A screen of crystals of space group Pc for a chosen transverse speed of sound

Which of 13 crystals of space group Pc has a transverse speed of sound of 3.024 km/s, within 0.070 km/s? The transverse speed of sound is calculated for one candidate at a time with PET-MAD-S 1.6 in UPET 0.3.1.

The following table gives the mean atomic mass of every candidate, which is known in advance.

\begin{tabular}{lr}
\hline
candidate & mean atomic mass (u) \\
\hline
ZrWTe4 & 130.91 \\
HfWSe4 & 113.04 \\
CdPdP4 & 57.12 \\
ZnCd2HgTe2Se2 & 112.99 \\
TaNbAsP & 94.94 \\
AlGaAsN & 46.41 \\
Cu3AsSe4 & 72.68 \\
HfTiSe4 & 90.37 \\
HfNbO4 & 55.90 \\
HfWS4 & 81.76 \\
Mg2SiGeN4 & 25.67 \\
HgPdP4 & 71.82 \\
HfWO4 & 71.05 \\
\hline
\end{tabular}

In earlier results for crystals of space group Pc, the transverse speed of sound mostly falls as the mean atomic mass rises, so that a higher mean atomic mass goes with a lower transverse speed of sound. The candidates are chosen accordingly.

The first candidate is Cu3AsSe4, with a calculated transverse speed of sound of 1.560 km/s.

The result is below the target. The search therefore moves to a crystal with a lower mean atomic mass, Mg2SiGeN4 (25.67 u), which gives 5.155 km/s.

By a straight line through the two latest results, the target lies near a mean atomic mass of 53.54 u. So next is HfNbO4, at 55.90 u: 3.385 km/s.

From the last two points, a straight line predicts a mean atomic mass of roughly 62.07 u. The nearest remaining crystal is CdPdP4, with 57.12 u. It yields 2.463 km/s.

The search ends here without a match. Judging by the results so far and the rule that guided the search, the wanted crystal should have a mean atomic mass between 55.90 u and 57.12 u, yet none of the untried candidates falls in that range. The closest result came from HfNbO4, at 3.385 km/s.